At which shear strain between [11-20] and [1-100] does the minimum optical phonon frequency of TaB2 (P6/mmm) reach 400 cm⁻¹, within 2 cm⁻¹? We answer this with PBE calculations in GPAW. Calculations can be done at 0, +1.12, +2.25 and +3.38 % only.

First run: 0 %, giving 405 cm⁻¹. The first run used a setting at one end of the range. Its result was too high. Only settings on one side remain, so the next run uses +2.25 %. It gives 387 cm⁻¹.

A linear estimate from the last two runs puts the target near +0.6 %. We run at +1.12 %, the closest setting, and get 397 cm⁻¹. The target of 400 cm⁻¹ lies between the results for 0 % and +1.12 %, which are neighbouring settings. Neither result is within the tolerance. The closest is +1.12 %, with 397 cm⁻¹. A straight line between the two results reaches the target at about +0.7 %.